Searching crystals that contain sodium for a wanted maximum zone-centre phonon frequency without LO shift

Let's search 12 crystals that contain sodium for one whose maximum zone-centre phonon frequency without LO shift comes to 463 cm⁻¹, within 30 cm⁻¹, calculating one candidate at a time with PBEsol in VASP 6.6.1. Earlier calculations have the mean nearest-neighbour distance for all the candidates, listed below.

\begin{tabular}{lrr}
\hline
candidate & structure & mean nearest-neighbour distance (Å) \\
\hline
NaBi3 & Cu3Au type & 3.454 \\
Na2LiCuSe2 & P-6m2 & 2.631 \\
NaLiLu2O4 & I-4m2 & 2.208 \\
NaSr2AsI2 & P-6m2 & 3.170 \\
NaPbO2 & P4/mmm & 2.269 \\
NaCu3O2 & R-3m & 1.882 \\
NaZnP & half-Heusler & 2.621 \\
NaClO3 & P2\_13 & 1.684 \\
NaLuC4 & Cm & 1.667 \\
NaTa3O8 & Pmmn & 1.904 \\
NaLiAu2Se2 & P4mm & 2.813 \\
NaCoO2 & R-3m & 2.023 \\
\hline
\end{tabular}

Going by earlier results for crystals that contain sodium, those whose mean nearest-neighbour distance is larger mostly have a maximum zone-centre phonon frequency without LO shift that is lower. That steers the next pick.

The search opens with NaCoO2, with a maximum zone-centre phonon frequency without LO shift of 577 cm⁻¹. The value is too high. A crystal with a larger mean nearest-neighbour distance is taken next, NaLiLu2O4 (2.208 Å), and gives 468 cm⁻¹. That matches 463 cm⁻¹, so the search ends here after two runs.